# ZrHf4N5 (I4/mmm): setting the volume per atom by biaxial strain in the (001) plane

Target: a volume per atom of 11.369 Å³ ± 0.040 Å³ for ZrHf4N5 (I4/mmm), by adjusting the biaxial strain in the (001) plane. Calculations: PBEsol, Quantum ESPRESSO 7.5. Settings available for runs: -2, -1, 0, +1 and +2 %. Intermediate values are not covered.

We start at −1 % and obtain 11.268 Å³. The value so far is too low. Since stretching a crystal usually gives it more volume, the next setting is +1 %, which gives 11.632 Å³. A straight line through the last two runs reaches the target at about −0.4 %. The nearest available setting is 0 %, which gives 11.452 Å³. No setting reaches the target. −1 % and 0 % are neighbouring settings whose results bracket 11.369 Å³, but neither lies within the tolerance. The closer one is 0 %, with 11.452 Å³. A straight line between the two results reaches the target at about −0.5 %.